### Finding the biaxial strain in the (10-10) plane that gives Zr (hcp) the wanted density

We want the biaxial strain in the (10-10) plane at which Zr (hcp) has a density of 6.394 g/cm³, within 0.020 g/cm³. The calculations for this are done with PET-OMat-S in UPET 0.3.1. For this question, the runs are limited to -3, -1.5, 0, +1.5 and +3 %. Other settings cannot be computed here.

The calculation at 0 % comes first and gives 6.475 g/cm³.
The value so far is too high. Since stretching a crystal usually lowers its density, the next run uses +1.5 %, and it gives 6.389 g/cm³.
Good, that lies within the tolerance of the target value. The search ends here.